**Screening crystals that contain copper for a chosen formation energy**

I looked among 13 crystals that contain copper for a formation energy of -1.9869 eV/atom, within 0.0800 eV/atom. The formation energy was calculated for one candidate after another, with SevenNet-0 in SevenNet.

The table below gives the known mean atomic mass of every candidate.

```
candidate            mean atomic mass (u)
MnAlInCu (P4mm)                        65
Al5CoCuPt2Ir (Pm)                      84
LaCuAuGe2 (I-4m2)                     109
LiCuAgTeS3I (P1)                       66
CoCuSiGe (Pmn2_1)                      56
Nb2Al5Cu2Rh5 (P4mm)                    69
ZnCuF4 (I4/mcm)                        34
ZnAl4CuO8 (F-43m)                      26
CuSe (NiAs type)                       71
CsCu2Cl3 (Cmcm)                        61
In2NiCu2Ag (P-6m2)                     87
TiCuPbO4 (I4mm)                        55
Al2Cu (I4/mcm)                         39
```

I relied on a trend seen in earlier results for crystals that contain copper: where the mean atomic mass is higher, the formation energy is mostly higher as well. For the first candidate, CoCuSiGe, the formation energy is -0.1597 eV/atom. That is too high, so I turned next to a crystal with a lower mean atomic mass: ZnAl4CuO8, whose mean atomic mass is 26 u. It gives -2.4838 eV/atom. A straight line through the last two results puts the target at a mean atomic mass of about 32 u. Of the remaining candidates, ZnCuF4 comes nearest, at 34 u. It gives -1.8048 eV/atom. I made three runs in total and did not find the crystal I was looking for. By the rule behind the search and the values obtained, its mean atomic mass should lie between 26 u and 34 u. None of the candidates left untried falls in that window. The nearest value came from ZnCuF4, with -1.8048 eV/atom.